In this section, 13 films with (100) faces were searched for one with an electron affinity of 4.6 eV to within 0.1 eV. The runs were made one after another with PBEsol in SIESTA. Earlier calculations had already given the band gap for every candidate. These values are collected below.

```
candidate,crystal structure,film,band gap (eV)
AlGa2AsP2(100),I-4m2,7.8 Å,1.047
AlGa4As5(100),Imm2,6.0 Å,0.219
SiGeSn(100),C2/m,"12.4 Å, H-capped",0.465
HfO2(100),I4_1/amd,8.0 Å,4.124
BaHCl(100),P4/nmm,8.7 Å,3.913
Al2O3(100),C2/m,22.9 Å,4.279
Nb2SeCO2(100),P2_1,5.4 Å,0.955
In2BAsP2(100),I-4m2,3.8 Å,0.307
AlIn4As5(100),I-4m2,4.3 Å,1.580
Li3PS4(100),I-42m,13.9 Å,2.132
HfTiO4(100),–,"12 Å, O at the surface",3.418
Si4Ge(100),C2/m,"11.3 Å, H-capped",1.056
Si3GeC2(100),Imm2,8.0 Å,0.170
```

Among films with (100) faces, a larger band gap had mostly gone with a smaller electron affinity in earlier results. The choice of candidates followed this trend.

The first crystal calculated was AlGa4As5(100). Its electron affinity came out at 4.8 eV. The value lay above the target. The next candidate therefore had a larger band gap: SiGeSn(100), with 0.465 eV, which gave 3.9 eV. As the value was below the target, In2BAsP2(100) was calculated next, having a smaller band gap, 0.307 eV. It gave 4.1 eV. After three runs, the search was brought to a close with no crystal found. The results gathered up to that point, read according to the guiding rule, placed the band gap of the sought crystal between 0.219 eV and 0.307 eV. No remaining candidate had a value in that interval, and the closest result had been 4.8 eV for AlGa4As5(100).